The search covers 15 crystals that contain gallium, looking for one with a shear modulus of 28 GPa, within 2 GPa. Each candidate is calculated separately with PBE in the unnamed plane-wave code.

Earlier calculations supply one number per candidate, the formation energy:

| candidate | structure | formation energy (eV/atom) |
|---|---|---|
| Sc3Ga2N5 | Immm | −1.102 |
| LuSc3Al2Ga2O12 | R3 | −2.904 |
| YAlGaN3 | Cc | −1.074 |
| Y2AlGaN4 | P3m1 | −0.989 |
| Ga3In2P5 | C2 | −0.345 |
| Ga2SbAs | R3m | −0.224 |
| AlGa2As3 | Imm2 | −0.396 |
| Y2AlGa2InN6 | P1 | −0.811 |
| Ga5InAs3P3 | P31m | −0.332 |
| AlGaIn2P4 | P3m1 | −0.348 |
| AlGaAsP | I2_12_12_1 | −0.471 |
| Ga3In2Sb5 | C2 | −0.142 |
| Ga6BiSb5 | P-4m2 | −0.131 |
| CaAl2Ga2O7 | P-1 | −2.551 |
| AlGa4Sb5 | I-4m2 | −0.162 |

Among crystals that contain gallium, a higher formation energy has mostly gone with a lower shear modulus in earlier results, and the search uses this to pick candidates. First up is Ga5InAs3P3, which gives 41 GPa. The result lies above the target. We move to a crystal with a higher formation energy, Ga6BiSb5 (−0.131 eV/atom), and get 27 GPa. That is close enough to the target to end the search, after two runs, with this crystal.